Objective: find the pressure at which the volume per atom of MgH2 (rutile) reaches 8.2 Å³ within 0.1 Å³. Each run is a PBE calculation in GPAW 26.7.0. Runs are available only at the following settings: 0, 4, 8 and 16 GPa.

Starting at 0 GPa, the result is 10.2 Å³.
The current result is too high. It is known that pressure lowers the volume per atom. Accordingly, 4 GPa is chosen next. Result: 9.5 Å³.
From a linear estimate the target lies at about 11.4 GPa. At 8 GPa, the nearest available setting, the value is 8.9 Å³.
A straight line through the two most recent results crosses the target at approximately 12.7 GPa. Calculated at 16 GPa: 8.2 Å³.
The tolerance is met. No further runs are made.